Search among crystals of the Cu3Au type by minimum optical phonon frequency

Which of 10 crystals of the Cu3Au type has a minimum optical phonon frequency of 213.21 cm⁻¹, within 6.00 cm⁻¹, is determined by calculating the minimum optical phonon frequency for one candidate at a time with LDA in CP2K.

For each candidate, the volume per atom has been obtained in earlier calculations. The values are as follows.

| candidate | volume per atom (Å³) |
|---|---|
| Ti3Hg | 16.468 |
| ZrZn3 | 15.543 |
| YSn3 | 24.293 |
| LaSn3 | 26.123 |
| YIn3 | 22.968 |
| Ag3Hg | 17.184 |
| Ni3Si | 10.066 |
| ScAl3 | 16.252 |
| YPb3 | 26.431 |
| ZrNi3 | 12.210 |

A trend is known from earlier results for crystals of the Cu3Au type: a larger volume per atom mostly goes with a lower minimum optical phonon frequency. It is applied here to guide the choice.

A value of 105.65 cm⁻¹ is calculated for the first candidate, ZrZn3.

A smaller volume per atom is sought because the last value is too low. The candidate Ni3Si (10.066 Å³) is taken and gives 211.59 cm⁻¹.

The target is met by Ni3Si, at 211.59 cm⁻¹, after two runs.